To find the share of Cu replaced by Ag that brings the density of Sc2AlCu (Heusler) to 4.648 g/cm³ (within 0.030 g/cm³), I ran a series of LDA calculations with VASP 6.6.1. For this one, runs can be done at 0, 25, 50, 75 and 100 % and nowhere in between.

Starting at 0 %, the run gives 4.292 g/cm³. Since the opening run sat at an extreme of the available settings and fell short, there is only one direction left to go. The next choice is therefore 25 %, which gives 4.471 g/cm³.

Drawing a straight line through the last two points puts the target near 50 %. The closest setting I can use is 50 %, and it gives 4.641 g/cm³. The result is within the tolerance around the target, which ends the search after three runs.

Here is the full list of runs, in the order I ran them:

| share replaced (%) | density (g/cm³) |
|---|---|
| 0 | 4.292 |
| 25 | 4.471 |
| 50 | 4.641 |